### Screening of crystals that contain zirconium for a prescribed formation energy

Target: formation energy of -1.28 eV/atom, tolerance 0.10 eV/atom. Candidates: 16 crystals that contain zirconium. Method: PBE. Program: CP2K. Calculations are made one candidate at a time.

Earlier calculations give the following values of mean nearest-neighbour distance for the candidates.

| candidate | structure | mean nearest-neighbour distance (Å) |
|---|---|---|
| ZrSi2Ge3 | P3m1 | 2.47 |
| ZrHfTi2O8 | Pm | 1.90 |
| ZrWC2 | Pmm2 | 2.22 |
| Zr2PtWSi4 | Pm | 2.53 |
| ZrTaC2 | R3m | 2.09 |
| Zr2HfGeO8 | P2/m | 2.03 |
| Ca2ZrSnO6 | P4/mmm | 2.22 |
| ZrV3C4 | R-3m | 2.13 |
| ZrMoSiGe | Pmmm | 2.69 |
| ZrIr3Si3Ge | Pm | 2.45 |
| Sr2ZrTiO6 | Pmm2 | 2.10 |
| ZrNb2N3 | P2/m | 2.23 |
| BaSrZr2O6 | Pmn2_1 | 2.23 |
| SrZrNi4Si4 | P4mm | 2.43 |
| Zr3Si3N8 | Pm | 1.84 |
| ZrTaCu2 | Pmma | 2.60 |

The choice is guided by earlier results for crystals that contain zirconium: in these, the formation energy is mostly higher where the mean nearest-neighbour distance is larger.

Starting with ZrHfTi2O8, the calculation yields a formation energy of -3.22 eV/atom. Below target. Selecting a larger mean nearest-neighbour distance: ZrNb2N3, mean nearest-neighbour distance 2.23 Å, result -1.27 eV/atom. The search is complete: the crystal sought has been identified after two runs.